Density of BeTe (zinc blende) versus pressure: search for a target value

The aim is to find the pressure at which the density of BeTe (zinc blende) reaches 5.003 g/cm³, within 0.020 g/cm³. Calculations with LAK in VASP are used. Calculations are available only at 0, 2, 4 and 6 GPa.

We start at 6 GPa and obtain 5.301 g/cm³. As the value is too high and pressure raises the density, the next run uses 2 GPa. The result is 5.012 g/cm³. With the target of 5.003 g/cm³ met within tolerance, no further run is needed. The search took two runs.